### Tuning the lattice parameter a of Cd2TeS (P3m1) by varying the share of S replaced by Se

At which share of S replaced by Se does the lattice parameter a of Cd2TeS (P3m1) reach 4.4046 Å, within 0.0050 Å? Answered by PBEsol calculations in VASP. The settings are limited to 0, 25, 50, 75 and 100 %.

Beginning at 75 %: 4.4249 Å.

Above target, direction unknown. Second run at 100 %: 4.4485 Å.

By a linear estimate the target lies at about 53 %. Next run at 50 %, the nearest setting: 4.4020 Å.

That meets the target of 4.4046 Å within tolerance after three runs. Search complete.